This search addresses the biaxial strain in the (010) plane at which Si3Ge3N8 (Pm) attains a band gap of 4.98 eV (tolerance 0.02 eV), using GPAW at the HSE06@PBE level. The crystal structures had been relaxed beforehand with PBEsol. The search was confined to the discrete settings -2, -1, 0, +1 and +2 %.

An initial run at 0 % yields 4.82 eV.

A value below the target is obtained, so a second point is required to establish the trend. At +2 %, 4.39 eV results.

A linear estimate from the last two runs places the target near -0.7 %, so the closest available setting, -1 %, is used next and yields 4.94 eV.

Proceeding further in the same direction, a calculation at -2 % is performed and gives 4.99 eV.

The target of 4.98 eV is thus met within the tolerance, and no further runs were required.